**Screening crystals of space group R3m that contain arsenic for a target band gap**

The goal is to find, among 8 crystals of space group R3m that contain arsenic, a crystal with a band gap of 0.326 eV. A deviation of 0.040 eV is accepted. The band gap of each candidate is computed separately with PW91 in Quantum ESPRESSO. Before these calculations, all structures had been relaxed with PBEsol.

For every candidate, the mean atomic mass is known in advance. It is listed below.

```
candidate	mean atomic mass (u)
Ga2AsP	61.3
AlInAsP	61.9
Al2AsP	40.0
TiCdAs2	77.5
MgGeAsP	50.7
MgPbAsP	84.4
GaInAsP	72.6
In2AsP	83.9
```

Among crystals of space group R3m that contain arsenic, a higher mean atomic mass mostly goes with a smaller band gap. The search uses this rule to choose the next candidate.

1. The first candidate is MgPbAsP. Its band gap comes out as 0.000 eV.
2. Too low, so we move to a lower mean atomic mass. The candidate is TiCdAs2, at 77.5 u. The calculation yields 0.298 eV.

This matches the target of 0.326 eV within the tolerance. It is the crystal that was sought.